The goal is the strain along [110] under uniaxial stress that brings the minimum direct gap of HfSnO4 (P-42_1m) to 2.619 eV, with a tolerance of 0.010 eV. The runs use PBEsol in VASP 6.6.1. The search is limited to the settings -3, -1.5, 0, +1.5 and +3 %.

A first run at 0 % returns 2.552 eV. This is too low, and one run does not show which way to move, so the second run goes to -1.5 %. It gives 2.619 eV. That is within the tolerance, which ends the search after two runs.